Dependence of the density of Si2SnO6 (C2) on biaxial strain in the (001) plane

At which biaxial strain in the (001) plane does the density of Si2SnO6 (C2) come to 3.62 g/cm³, within a tolerance of 0.01 g/cm³? This is established through calculations with PBEsol using VASP. The set of permitted settings comprises -2.4, -1.6, -0.8 and 0 % and nothing beyond these.

At 0 %, the first run produces a value of 3.55 g/cm³. It is known that stretching a crystal usually lowers its density. As the value at this stage is too low, the search proceeds to -1.6 %, which gives 3.64 g/cm³.

With the target bracketed by the runs at -1.6 % and 0 %, an intermediate setting of -0.8 % is tried, giving 3.59 g/cm³. The settings -1.6 % and -0.8 % are adjacent among those available, and the target of 3.62 g/cm³ lies between their results, yet neither result falls within the tolerance. The closer of the two is -1.6 %, with 3.64 g/cm³. Linear interpolation between the two results places the target at about -1.28 %.

For reference, the runs are tabulated below in the order of their execution.

| strain (%) | density (g/cm³) |
|---|---|
| 0 | 3.55 |
| -1.6 | 3.64 |
| -0.8 | 3.59 |